**Finding a target band gap among crystals of three elements**

The target is a band gap of 1.6 eV, with a tolerance of 0.1 eV. The candidates are 14 crystals of three elements. The band gap comes from mBJ calculations in VASP 6.6.1, one crystal at a time. Before these calculations, each structure had been relaxed with PBE.

Known values of mean atomic mass for the candidates:

| candidate | structure | mean atomic mass (u) |
|---|---|---|
| Zn3Cd4Te7 | Imm2 | 109.93 |
| LiAgCl2 | P4/mmm | 46.43 |
| GaInO3 | Cm | 46.51 |
| GaIn5P6 | P31m | 69.14 |
| Hf3SiO8 | C2/m | 57.63 |
| Ga3InAs4 | P-43m | 77.96 |
| HgZnTe2 | P3m1 | 130.29 |
| Zn2TeSe | R3m | 84.33 |
| LuAgF4 | R-3m | 59.81 |
| CdZnS2 | P3m1 | 60.48 |
| Sc2InN3 | Immm | 41.13 |
| In2CdTe4 | I-4 | 121.78 |
| ZnGeO3 | C2/c | 37.20 |
| GaInSb2 | Pmn2_1 | 107.02 |

For crystals of three elements, the band gap mostly falls as the mean atomic mass rises. Earlier results show this. The choice of the next candidate follows it.

1. Starting with Ga3InAs4 gives 0.8 eV.
2. Below the target. The search turns to LuAgF4, whose mean atomic mass is 59.81 u, a lower value. Its result is 5.0 eV.
3. A linear estimate from the last two results gives a mean atomic mass of about 74.50 u. The closest remaining candidate is GaIn5P6, at 69.14 u. The result is 1.6 eV.

This crystal is the one sought. The search ends.